# Adjustment of biaxial strain in the (111) plane to reach a chosen minimum direct gap for LiZnN (half-Heusler)

For LiZnN (half-Heusler), the biaxial strain in the (111) plane is sought at which the minimum direct gap comes to 0.746 eV, with a tolerance of 0.010 eV. Each run uses WC as implemented in ABINIT. Before these calculations, all structures were relaxed with PBEsol. The available runs are restricted to the settings -1.5, 0, +1.5 and +3 %.

The initial run is made at 0 % and gives 0.682 eV.

The result lies below the target. To establish the direction, a second calculation is carried out at −1.5 %, which yields 0.741 eV.

The result agrees with the target of 0.746 eV within the tolerance, so no further run is needed.